Among 15 crystals of space group C2/m, a crystal with a bulk modulus of 132.8 GPa (tolerance 6.0 GPa) was sought. Each candidate was calculated in turn with MACE-MPA-0+D3(BJ) in MACE.

Earlier calculations had given the following values of formation energy for the candidates.

```
candidate,formation energy (eV/atom)
RbK5I6,-1.777
LaAlAu2O4,-2.016
Sr2TaBiO6,-2.780
LiBiBr4,-1.293
Zn2AlGa2InO8,-2.104
LiBiI4,-1.048
LaTaSn2O6,-2.517
LiBiCl4,-1.464
ZrZnO3,-2.690
Sr2ZrHfO6,-3.568
Na5Br2Cl3,-1.954
BiSbTe2S,-0.283
HfPt2Se6,-0.673
Sc4AlInN6,-1.571
NbSeSBr2,-1.003
```

The choice was guided by earlier results for crystals of space group C2/m, among which a higher formation energy mostly went with a lower bulk modulus.

The search started with LiBiI4, which gave 14.1 GPa.

Too low. The next candidate, LaTaSn2O6, had a lower formation energy (-2.517 eV/atom) and gave 91.4 GPa.

By linear estimate, the target corresponded to a formation energy of about -3.304 eV/atom. Sr2ZrHfO6 was the closest remaining match at -3.568 eV/atom and gave 159.3 GPa.

A straight line through the last two results put the target at a formation energy of about -3.158 eV/atom. Of the remaining candidates, Sr2TaBiO6 came nearest (-2.780 eV/atom) and gave 128.5 GPa.

This crystal matched the requirement, and the search ended after four runs.